### Tuning the net spin moment per atom of Fe (bcc) by thickness of a film with (110) faces

At what thickness of a film with (110) faces is the net spin moment per atom of Fe (bcc) equal to 2.322 μB, within 0.010 μB? PBE calculations in SIESTA give the answer. Before these calculations, each structure was relaxed with PBEsol. Runs are possible only at the following settings: 5.9, 9.8, 13.8 and 17.7 Å.

The search starts at 9.8 Å, with a result of 2.378 μB.

Too high. One point gives no direction, so the next run is at 13.8 Å, with 2.315 μB. The result lies within the tolerance, so no further run is needed.